**Tuning the minimum direct gap of AlInS3 (R3c) by biaxial strain in the (0001) plane**

I wanted to find the biaxial strain in the (0001) plane at which AlInS3 (R3c) had a minimum direct gap of 1.826 eV, to within 0.010 eV, and ran PBEsol calculations in GPAW 26.7.0 to find it. Runs were possible at -2, -1, 0, +1 and +2 % and at no other settings.

I started at 0 %, which gave 1.724 eV. The value was below the target, but a single run gave no direction, so I tried +1 % as well. That gave 1.637 eV. A linear estimate from the previous two points gave about -1.2 %. I ran the nearest available setting, -1 %, which gave 1.783 eV. From a linear estimate based on the last two runs, the target lay at about -1.6 %. I used -2 %, the nearest setting available, and got 1.826 eV. Since that was close enough to 1.826 eV, no further runs were needed.